Problem: find a crystal among 15 crystals that contain arsenic with a minimum direct gap of 2.578 eV, within 0.100 eV. Method: calculate the minimum direct gap with TASK in GPAW 26.7.0, candidate by candidate. These calculations use structures that had already been relaxed with PBEsol. Below, each candidate is listed with its mean atomic mass, which is known beforehand.

| candidate | structure | mean atomic mass (u) |
|---|---|---|
| Al2GaAs2P | P3m1 | 50.75 |
| AlInAs2 | P-4m2 | 72.91 |
| CdSnAs2 | I-42d | 95.24 |
| KZnAs | P6_3/mmc | 59.80 |
| CaZn2As2 | P-3m1 | 64.14 |
| GaBAs2 | R3m | 57.59 |
| NaMgAs | P4/nmm | 40.74 |
| Ga4SbAsP2 | Cm | 67.19 |
| Ga4SbAsP2 | I-4 | 67.19 |
| CaCd2As2 | P-3m1 | 82.95 |
| BAs | zinc blende | 42.87 |
| B3Sb2As | Imm2 | 58.48 |
| AlAs | zinc blende | 50.95 |
| Cd2AsCl | R3m | 83.80 |
| NaMnAs | P4/nmm | 50.95 |

For crystals that contain arsenic, earlier results show that mean atomic mass and minimum direct gap mostly move in opposite directions: a higher mean atomic mass usually means a smaller minimum direct gap. The choice follows from this.

1. We begin with GaBAs2. Its minimum direct gap comes out as 0.830 eV.
2. Since the value is too low, we choose NaMgAs, whose mean atomic mass is lower, at 40.74 u. Its result is 3.037 eV.
3. From a straight line through the two latest results, we expect the target near a mean atomic mass of 44.24 u. The nearest remaining candidate is BAs, with 42.87 u, which gives 3.491 eV.
4. For BAs, the value went the wrong way, contrary to the rule of thumb. The mean atomic mass clearly does not decide everything, and we go on. To bring the value down, we pick a crystal whose mean atomic mass is higher: NaMnAs, at 50.95 u. The result is 1.810 eV.
5. A straight line through the last two results puts the target at a mean atomic mass of about 47.26 u. Among the remaining candidates, Al2GaAs2P comes nearest, with 50.75 u, and gives 2.513 eV.

This crystal meets the target of 2.578 eV within the tolerance, so it is the one we wanted.